# Finding the biaxial strain in the (010) plane that gives ZnSiN2 (Pna2_1) the wanted minimum direct gap

We want to find the biaxial strain in the (010) plane that brings the minimum direct gap of ZnSiN2 (Pna2_1) to 3.8 eV, within 0.1 eV. The minimum direct gap is calculated with r2SCAN, using GPAW. Calculations can be run only at the following settings: 0, +0.8, +1.6 and +2.4 %.

At 0 %, the first calculation gives 4.2 eV. The starting setting sat at the edge of what is available, and the value it produced is too high. That leaves only settings on one side. Running +0.8 % next gives 4.1 eV. The last step went the right way but not far enough, so the next run is at +1.6 %, further on. It gives 4.0 eV. The value approached the target without reaching it, so the next run moves on to +2.4 %. It gives 3.8 eV. The value falls within the tolerance of the target, which completes the search in four runs.